Using GPAW with PBE0@PBE, we looked for the biaxial strain in the (010) plane at which WSnO5 (Pm) attains a band gap of 3.033 eV, accepting results within 0.030 eV. We used structures that had previously been relaxed with r2SCAN. Runs are available at 0, +0.75, +1.5 and +2.25 % and at no other settings.

The first run, at 0 %, gives 2.816 eV. Because the first run was already at a limit of the range and came out too low, the remaining choices all fall on one side. +0.75 % was next in line and produced 3.033 eV. This meets the target of 3.033 eV within the tolerance, which concludes the search.